Using GPAW 26.7.0 at the HSE06@PBE level, we searched for the biaxial strain in the (0001) plane giving MgSiN2 (R3m) a minimum direct gap of 2.654 eV, within 0.030 eV. The crystal structures had been relaxed beforehand with PBE. Only -1.5, 0, +1.5 and +3 % can be used as settings for the runs.

The run at -1.5 % comes out at 3.000 eV.
Starting from an extreme setting gave a value above the target. That leaves only the settings on one side, and 0 % comes next, at 2.847 eV.
The last two points, joined by a straight line, meet the target at about +1.9 %. We used +1.5 %, the nearest setting, which gives 2.659 eV.
That meets the tolerance, and the search finishes after three runs.